At which pressure does the lattice parameter a of TaSbO5 (I4mm) come to 5.2948 Å, give or take 0.0004 Å? We answer this with SevenNet-0 runs in SevenNet 0.13.0. The available settings are limited to 0, 3, 6 and 9 GPa, and the answer must be sought among these.

Run 1 at 0 GPa gives 5.3134 Å.

3 GPa is the next setting to try, since the current value is too high and pressure usually shortens the lattice parameters. It comes out at 5.3018 Å.

The linear estimate says about 4.8 GPa. We ran the nearest available setting, 6 GPa, and got 5.2957 Å.

That moved toward the target but fell short, so a run further on at 9 GPa gives 5.2947 Å.

This falls within the tolerance of the target, and the search ends after four runs.

If we interpolate between the runs, the exact value of 5.2948 Å falls at about 8.70 GPa.